# Searching films with (11-20) faces for a chosen surface energy

We search 13 films with (11-20) faces for a surface energy of 2.68 J/m², within 0.10 J/m², calculating one candidate at a time with PBEsol in Quantum ESPRESSO.

From earlier calculations, each candidate has the following mean nearest-neighbour distance:

\begin{tabular}{lrrr}
\hline
candidate & crystal structure & film & mean nearest-neighbour distance (Å) \\
\hline
NaScO2(11-20) & R-3m & 7.9 Å & 2.1115 \\
Zn5Te3Se2(11-20) & R3m & 6.3 Å & 2.4929 \\
SnPb(11-20) & R-3m & 6.8 Å & 3.1048 \\
VN(11-20) & WC type & 5.4 Å & 1.9419 \\
ZnCdTe2(11-20) & P3m1 & 8.8 Å & 2.6427 \\
V2SiC(11-20) & R-3m & 7.2 Å & 2.0979 \\
KTiSe2(11-20) & R3m & 3.7 Å & 2.6989 \\
Zr2CS(11-20) & P6\_3/mmc & 5.1 Å & 2.3153 \\
LaRu3SiSb(11-20) & P-6m2 & 8.6 Å & 2.5740 \\
GaP(11-20) & wurtzite & 3.8 Å & 2.2821 \\
Ba2TlPCl2(11-20) & P-6m2 & 6.6 Å & 2.9661 \\
NiCu(11-20) & WC type & 6.2 Å & 2.3836 \\
Ti2NiPtGe2(11-20) & R3m & 6.1 Å & 2.3865 \\
\hline
\end{tabular}

For films with (11-20) faces, earlier results link a larger mean nearest-neighbour distance to a lower surface energy in most cases. We let this steer the search.

1. First we calculate GaP(11-20), which gives a surface energy of 0.67 J/m².
2. Since the value lies below the target, we move to a smaller mean nearest-neighbour distance and take VN(11-20), at 1.9419 Å. It yields 3.63 J/m².
3. Linear estimate: a mean nearest-neighbour distance of about 2.0511 Å. Among the remaining crystals, V2SiC(11-20) (2.0979 Å) comes nearest, and its result is 2.69 J/m².

So this is the crystal we want. The search takes three runs in total.